**A search among crystals of space group Cm for a chosen mean nearest-neighbour distance**

In this section, 10 crystals of space group Cm were searched for one with a mean nearest-neighbour distance of 3.250 Å to within 0.020 Å. The runs were made one after another with PBE in VASP.

Before the search, the mean atomic mass of every candidate was available. These values are listed in the table that follows.

| candidate | mean atomic mass (u) |
|---|---|
| Al2Ga5InAs8 | 69.8 |
| Al4SbP3 | 40.3 |
| Al3In3Sb4P2 | 81.2 |
| Y2Sc3InSb6 | 96.5 |
| ZnAl | 46.2 |
| ZrSiSn2O8 | 40.4 |
| Ir3Te5Se | 143.7 |
| BaCaBi2Sb2 | 139.8 |
| Al12SbAs2P9 | 36.4 |
| Si4Ge3Sn3 | 68.6 |

For crystals of space group Cm, earlier work had found that the mean nearest-neighbour distance tended to be larger when the mean atomic mass was higher. This served as a guide in choosing candidates.

1. For ZnAl, the first candidate, the mean nearest-neighbour distance was 2.805 Å.
2. Since the result was too low, the search moved to Y2Sc3InSb6, a crystal with a higher mean atomic mass of 96.5 u. Its value was 2.991 Å.
3. As the value was below the target, BaCaBi2Sb2 was calculated next, having a higher mean atomic mass, 139.8 u. It gave 3.242 Å.

The crystal examined last was accordingly the one being looked for.